# Matching a wanted gap between filled and empty levels within rubidium-doped crystals

The question here is which of 10 rubidium-doped crystals has a gap between filled and empty levels of 6.479 eV, within 0.200 eV. We calculate the gap between filled and empty levels for one candidate at a time, using PBE in VASP.

The candidates and their change in volume per atom, as known from earlier calculations, are these:

```
candidate  crystal structure                                                                defect  change in volume (%)
BaTiO3                   R3m  Rb-doped, −1.6% biaxial strain in the (0001) plane, cell of 35 atoms                  -0.1
KNaTiF6                F-43m                                            Rb-doped, cell of 36 atoms                   1.0
CsLiSO4                 P6_3                                            Rb-doped, cell of 28 atoms                  -1.7
K6BrCl5                 P2/m                                            Rb-doped, cell of 24 atoms                   1.3
CsHF2                 I4/mcm                                            Rb-doped, cell of 32 atoms                  -1.9
K5Sr2Sb3              I4/mmm                                            Rb-doped, cell of 30 atoms                   0.4
K2LiAgS2               P-4m2                                            Rb-doped, cell of 24 atoms                   1.2
K2PH4N                    Pm                                            Rb-doped, cell of 32 atoms                   2.0
CsMgCl3             P6_3/mmc                                            Rb-doped, cell of 30 atoms                  -1.1
Cs2SnCl6               Fm-3m                                            Rb-doped, cell of 36 atoms                  -1.0
```

In rubidium-doped crystals, as earlier results show, the gap between filled and empty levels mostly decreases as the change in volume per atom becomes larger. This served as our guide in the search.

For Rb-doped KNaTiF6, the first candidate, the calculated gap between filled and empty levels is 4.761 eV.

The last result falls short, so we go to Rb-doped BaTiO3, where the change in volume per atom is smaller (-0.1 %). The calculation gives 0.000 eV.

Rb-doped BaTiO3 did not behave as the rule of thumb predicts, so the change in volume per atom is not all that counts. The search continues from here. To bring the value up, we take Rb-doped CsHF2, which has a smaller change in volume per atom (-1.9 %). This gives 6.525 eV.

That matches the target of 6.479 eV, and the search stops after three runs.